**Pressure as a control on the lattice parameter b of Si3GeO8 (Fmm2)**

Using PET-MAD-S 1.6 in UPET, we searched for the pressure giving a lattice parameter b of 12.2963 Å for Si3GeO8 (Fmm2), to within 0.0200 Å. The search was limited to the settings for which runs were possible, namely 0, 3, 6 and 12 GPa.

At 0 GPa, the first result was 12.7267 Å. 3 GPa came next and gave 12.6059 Å. It was chosen because the value had been too high and pressure usually shortens the lattice parameters.

From a straight line through the last two points, the target lay at about 10.7 GPa. The run at 12 GPa, the nearest setting, gave 12.3089 Å. It was within the tolerance, so the search stopped there.